Among 17 crystals that contain tantalum, one with a maximum zone-centre phonon frequency without LO shift of 406.45 cm⁻¹, to within 20.00 cm⁻¹, is sought. Each candidate is calculated in turn with PET-OMat-S in UPET 0.3.1.

Earlier calculations give the volume per atom for every candidate, as listed below.

```
candidate             volume per atom (Å³)
Ta2Ni (antifluorite)                  17.5
TaNb2C3 (C2/m)                        11.4
HfTiTa2Si8 (P2)                       14.9
TiTa3Co8 (P-4m2)                      12.5
TaVIr (Pnma)                          15.9
TaCrMo2P4 (Pmm2)                      14.3
HfTaNb2N4 (P2/m)                      11.2
TaNbCo4 (R-3m)                        12.6
TaRu2W (Heusler)                      15.6
TiTaAl10 (P312)                       16.3
TaNb5C5 (Cm)                          12.4
Ti2TaRu3Ge3 (Amm2)                    15.3
TaMnC2 (Amm2)                          9.6
TaAl2Ag (I4/mmm)                      16.8
Ta5Nb5Ge6 (Cm)                        16.9
TiTa5C6 (P-3m1)                       11.1
TaRhW2 (P4/mmm)                       16.3
```

Earlier data on crystals that contain tantalum show that the maximum zone-centre phonon frequency without LO shift is mostly lower where the volume per atom is larger. This holds for crystals that contain tantalum and directs the search. For TaRu2W, the first candidate, the maximum zone-centre phonon frequency without LO shift comes out as 120.52 cm⁻¹. The target lies above this value, so TaNb5C5, at a smaller volume per atom of 12.4 Å³, is calculated next: 690.20 cm⁻¹. The last two results, joined by a straight line, point to a volume per atom of about 14.0 Å³. TaCrMo2P4, at 14.3 Å³, is the closest left and gives 420.94 cm⁻¹. The crystal matches the target of 406.45 cm⁻¹. The search ends after three runs.